We want the band gap of Si3N4 (P31c) to be 4.64 eV, within 0.01 eV. The question is which shear strain between [11-20] and [0001] gives this. Calculations with PBE in VASP 6.6.1 answer it. The allowed settings are 0, +1.5, +3 and +4.5 %. We cannot run a calculation at any other setting.

Start with 0 %. The calculation returns 4.66 eV.

Since the first run sits at the end of the range and gives a value that is too high, only one direction is open. We try +1.5 %. This gives 4.64 eV. This meets the target of 4.64 eV within the tolerance. The search took two runs.